Target: a mean nearest-neighbour distance of 2.1828 Å, within 0.0200 Å. Candidates: 13 crystals that contain tin. Each is calculated in turn with rigid-ion Morse in LAMMPS 22 Jul 2025.

The table lists the mean atomic mass of all candidates, known beforehand.

| candidate | structure | mean atomic mass (u) |
|---|---|---|
| Sr2ZrSnO6 | P4/mcc | 48.1 |
| Ba3ZrSn2O9 | P-3m1 | 59.0 |
| GeSnO4 | Pmn2_1 | 42.6 |
| TiGe4SnO12 | C2 | 36.1 |
| NiSnO3 | R3c | 45.1 |
| Ba3ZrSn2O9 | P4/mmm | 59.0 |
| MgTiZnSnO6 | R3 | 35.2 |
| SrCaSn2O6 | Fm-3m | 46.1 |
| Ba4Zr3SnO12 | P4/mmm | 56.7 |
| SiGe2SnO8 | Cmm2 | 35.0 |
| Ca2SnO4 | I4/mmm | 37.6 |
| ZrSiSn2O8 | P3m1 | 40.4 |
| Mg2Zn2Ge3SnO12 | R3 | 35.4 |

Among crystals that contain tin, those with a higher mean atomic mass mostly have a larger mean nearest-neighbour distance. The search uses this.

1. Starting with Mg2Zn2Ge3SnO12 gives a mean nearest-neighbour distance of 1.9057 Å.
2. That is too low. So the next candidate has a higher mean atomic mass: Sr2ZrSnO6, with 48.1 u. It gives 2.1777 Å.

This crystal meets the target. Done.